**Screening of crystals that contain calcium for a set density**

PBE calculations in the unnamed plane-wave code are run one candidate at a time to find which of 14 crystals that contain calcium has a density of 9.47 g/cm³, within 0.07 g/cm³. The mean atomic mass of each candidate is already known and is listed below.

```
candidate           mean atomic mass (u)
BaCaS2 (R-3m)                       60.4
Ca3Fe (Cu3Au type)                  44.0
CaBr (WC type)                      60.0
CaCo (zinc blende)                  49.5
CaB6 (P6/mmm)                       15.0
Ca2H5 (P2/m)                        12.2
Ca3As (P6/mmm)                      48.8
Ca2C (P6_3/mmc)                     30.7
CaTeI3 (P6mm)                      109.7
CaB (WC type)                       25.4
Ca3SiSe (P6/mmm)                    45.5
CaTa2 (P6_3/mmc)                   134.0
Ca2O (P-4m2)                        32.1
Ca2Pd (Pnnm)                        62.2
```

Earlier results for crystals that contain calcium show that those with a higher mean atomic mass mostly have a higher density, and this guides the choice.

CaCo is the first candidate. Its density is 2.58 g/cm³. Since the result is too low, CaTeI3 is chosen for its higher mean atomic mass (109.7 u). It gives 3.27 g/cm³. Too low. Next comes CaTa2, whose mean atomic mass is higher at 134.0 u, and it gives 9.45 g/cm³. With the target of 9.47 g/cm³ met within the tolerance, this crystal is the one that was looked for.